This workflow looks for the strain along [001] under uniaxial stress that brings the volume per atom of Si2GeO6 (C2) to 13.302 Å³, allowing a deviation of 0.010 Å³, and answers the question with PET-OMAD-S calculations in UPET. The available settings are -1.2, 0, +1.2 and +2.4 %, and runs at any other setting are not possible.

A first calculation at 0 % yields 13.097 Å³. The latest result is too low. The next setting is taken from the side indicated by the fact that stretching a crystal usually gives it more volume, so the search proceeds to +1.2 %, where the value is 13.198 Å³. Drawing a straight line through the two most recent results puts the target near +2.4 %, so the next run uses the closest available setting, +2.4 %, and obtains 13.299 Å³. With this, the target of 13.302 Å³ is met within the tolerance, and no further runs are needed.

All of these runs are collected in the following table, in the sequence in which they were carried out.

| strain (%) | volume per atom (Å³) |
|---|---|
| 0 | 13.097 |
| 1.2 | 13.198 |
| 2.4 | 13.299 |